**Finding a crystal with the wanted maximum zone-centre phonon frequency without LO shift among crystals of space group P3m1 that contain nitrogen**

Among 16 crystals of space group P3m1 that contain nitrogen, we want one whose maximum zone-centre phonon frequency without LO shift comes to 770 cm⁻¹, within 8 cm⁻¹. Calculations run one candidate at a time with PET-OMAD-S+D3(BJ) in UPET 0.3.1.

From earlier calculations, the bulk modulus is already known for every candidate:

| candidate | bulk modulus (GPa) |
|---|---|
| Sc2Al3GaN6 | 232.82 |
| Sc2AlInN4 | 147.76 |
| Sc2AlGaN4 | 164.30 |
| YScAlN3 | 202.36 |
| Zn2IN | 58.09 |
| ScInN2 | 143.75 |
| AlGaPN | 120.15 |
| AlGaIn4N6 | 152.07 |
| Y2Al3GaN6 | 210.00 |
| Al3In5P4N4 | 101.02 |
| Zn2BrN | 58.11 |
| Al3AsPN | 97.81 |
| Ga5In3N8 | 162.34 |
| ScGa5N6 | 178.33 |
| YScGaN3 | 194.59 |
| AlGaInN3 | 170.48 |

In earlier results for crystals of space group P3m1 that contain nitrogen, the ones whose bulk modulus is higher mostly have a maximum zone-centre phonon frequency without LO shift that is higher, so the bulk modulus is a useful guide here.

To start, we calculate YScGaN3 and get 640 cm⁻¹. Too low a value calls for a higher bulk modulus. The candidate Y2Al3GaN6, with 210.00 GPa, is calculated next and gives 716 cm⁻¹. A straight line through the last two results puts the target at a bulk modulus of about 220.95 GPa. Of the candidates left, Sc2Al3GaN6 comes nearest (232.82 GPa), and it gives 769 cm⁻¹. With that, the crystal we were after is found, after three runs.